Matching a target formation energy in CdCu2SnSe4 (I-42m) by varying the share of Se replaced by S

Which share of Se replaced by S gives CdCu2SnSe4 (I-42m) a formation energy of -0.417 eV/atom, within 0.005 eV/atom? To find out, we ran PBEsol calculations in the unnamed code at several settings. The available settings for this search are 0, 25, 50, 75 and 100 %, so the answer has to be taken from these alone.

The initial setting is 25 %, and it gives -0.365 eV/atom. This is too high, and a single run does not show which way to go. A second run at 0 % gives -0.339 eV/atom. From a straight line through the latest two values, the target falls at roughly 75 %. Running the nearest setting, 75 %, gives -0.418 eV/atom. This lies within the tolerance, which completes the search.